# Selecting from crystals that contain platinum by density

Among 10 crystals that contain platinum, we look for one whose density equals 14.383 g/cm³ to within 0.300 g/cm³. The density is calculated with PET-OMat-S in UPET, one candidate after another.

The mean atomic mass of each candidate is known beforehand and is listed below.

```
candidate	structure	mean atomic mass (u)
PdPtGe2	Pmc2_1	111.7
LaPt2GeSn	Pmm2	144.1
Co2PdPtO4	C2/m	60.4
AlGa7Pt4	Amm2	107.9
AlPtMo6	Pm-3	99.7
FePt3	Cmmm	160.3
Pt3S4	Fd-3m	101.9
Hf2CoNiPt2Si4	Cm	97.7
Au2Pt	Cmcm	196.3
Mn6PtRuN2	P4/mmm	65.4
```

Our choice is guided by earlier results for crystals that contain platinum, in which a higher mean atomic mass mostly went along with a higher density.

Our first choice is LaPt2GeSn, for which we obtain 11.094 g/cm³. To raise the result, a candidate with a higher mean atomic mass is selected: Au2Pt (196.3 u), giving 19.100 g/cm³. If we draw a straight line through the last two results, the target falls at a mean atomic mass of roughly 165.5 u. The closest remaining candidate is FePt3, at 160.3 u, which yields 17.866 g/cm³. At this point the search can go no further. The rule we have followed, together with what the calculations have shown, puts the mean atomic mass of the wanted crystal somewhere between 144.1 u and 160.3 u, yet none of the remaining candidates lies there. Of everything computed in the three runs, the value for LaPt2GeSn came closest, at 11.094 g/cm³.